We want the biaxial strain in the (0001) plane at which the minimum direct gap of AlGa5N6 (P31m) reaches 2.12 eV, within 0.01 eV, and we find it with PBE calculations in the unnamed plane-wave code. The settings we can actually compute are -0.75, 0, +0.75 and +1.5 %, and that is the full list.

We begin with 0 %, which gives 2.09 eV. We're below the target, but with a single run we can't tell which direction helps. So we run at +0.75 % and get 2.02 eV. That step goes the wrong way, so we cross over to -0.75 %, on the other side, and get 2.12 eV. That is within the tolerance, so we stop here after three runs.